A target net spin moment per atom among crystals that contain manganese

Which of 16 crystals that contain manganese has a net spin moment per atom of 0.47 μB, within 0.05 μB? We answer this one candidate at a time. Each calculation uses PBE in VASP.

From earlier calculations we have the following densities of states near the Fermi level.

| candidate | DOS within 0.2 eV of the Fermi level (states/eV per atom) |
|---|---|
| Mn6GaInC2 (P4/mmm) | 0.77 |
| BaMnPb2 (I4/mmm) | 0.87 |
| MnCo2Ni (P4mm) | 1.40 |
| MnCo2Pt (Pmm2) | 1.36 |
| Mn3Fe5Pt2 (R-3m) | 1.46 |
| Mn2FeGe (Ama2) | 0.79 |
| MnFeSn4 (I422) | 0.62 |
| Mn3Ni3SbP2 (P-6) | 0.73 |
| MnSnBi2O6 (Cm) | 0.10 |
| RbMnTe2 (I-4m2) | 0.43 |
| Mg7Mn (Fm-3m) | 0.68 |
| MnNiH4 (Cmmm) | 0.22 |
| MnPdPt2 (P4mm) | 1.12 |
| ScMnBi2O6 (R3) | 0.40 |
| MnAlInNi (P4/mmm) | 0.59 |
| MnO (C2/m) | 0.56 |

We limit the rule to crystals that contain manganese. For these, earlier results show that a higher density of states near the Fermi level mostly means a larger net spin moment per atom. The next candidate is chosen accordingly.

First candidate: RbMnTe2, with a net spin moment per atom of 1.00 μB.

The value is too high. We choose MnSnBi2O6, whose density of states near the Fermi level is lower, at 0.10 states/eV per atom. It returns 0.46 μB.

This matches the target of 0.47 μB. The crystal sought is found after two runs.